In this exercise, we search 12 crystals of space group Cmcm for one with a band gap of 2.3 eV, to within 0.1 eV. Each candidate is calculated separately with PBE in GPAW.

The table below lists the formation energy for each candidate, taken from earlier calculations.

\begin{tabular}{lr}
\hline
candidate & formation energy (eV/atom) \\
\hline
CsKCl2 & -1.96 \\
Au2Pd & -0.08 \\
Mo3B & -0.19 \\
NaHf2CuSe5 & -1.16 \\
CuAgS & -0.11 \\
TiSi2 & -0.56 \\
CdSeO4 & -0.83 \\
InI & -0.58 \\
VB & -0.84 \\
SrIn2Pt & -0.67 \\
Au2SiP2 & 0.14 \\
ZnSn2O5 & -1.52 \\
\hline
\end{tabular}

We pick candidates with one trend in mind. In earlier results for crystals of space group Cmcm, a higher formation energy mostly came with a smaller band gap.

1. We start with CuAgS. Its band gap is 0.2 eV.
2. Since we are below the target, we move to a lower formation energy and try NaHf2CuSe5, with a formation energy of −1.16 eV/atom. This gives 0.5 eV.
3. We need a higher result, which points to a lower formation energy. CsKCl2, with −1.96 eV/atom, gives 4.5 eV.
4. Fitting a straight line through the last two results, the target lies near a formation energy of −1.52 eV/atom. So we try ZnSn2O5, with a formation energy of −1.52 eV/atom, and obtain 0.9 eV.

This is where the search stops without a match. Going by the results so far and the rule we used to pick candidates, the crystal we want should have a formation energy between −1.96 eV/atom and −1.52 eV/atom. None of the untried candidates falls in that window. The closest we got was ZnSn2O5, with 0.9 eV.